### Si3Ge5 (Cm): determination of the strain along [100] under uniaxial stress required for a specified mean nearest-neighbour distance

The task is to find the strain along [100] under uniaxial stress at which the mean nearest-neighbour distance of Si3Ge5 (Cm) reaches 2.4015 Å, to within 0.0010 Å. Calculations with PET-MAD-S 1.6 in UPET 0.3.1 are used to answer it. The settings that can be calculated are 0, +1.5, +3 and +4.5 %. Values in between cannot be run.

We began at +4.5 %, which gives 2.4138 Å. The result stands too high, and stretching a crystal usually moves its atoms apart. On that basis +1.5 % is chosen next and gives 2.4021 Å. The value falls within tolerance, which concludes the search after two runs.